Finding the share of Pb replaced by Ge that gives CdRh2Pb3 (Fmm2) a desired density of states near the Fermi level

The question here is at which share of Pb replaced by Ge the density of states near the Fermi level of CdRh2Pb3 (Fmm2) reaches 0.50 states/eV per atom, within 0.01 states/eV per atom. Calculations with PBE in SIESTA are used to answer it. Calculations are available only at the following settings: 0, 33.3, 66.7 and 100 %.

Starting at 0 %, the result is 0.57 states/eV per atom. Starting at the limit of the range, the first run gave too high a value. The remaining settings all lie on one side of it. Of these, 66.7 % comes next. Its run gives 0.52 states/eV per atom.

The last two runs, joined by a straight line, suggest about 93 %. We therefore try 100 %, the nearest available setting, which gives 0.47 states/eV per atom. The search ends without a match. The target of 0.50 states/eV per atom lies between the results for 66.7 % and 100 %, two neighbouring settings, yet neither is close enough. Of the two, 66.7 % comes nearest, with 0.52 states/eV per atom. Interpolating linearly between them places the target at roughly 80 %.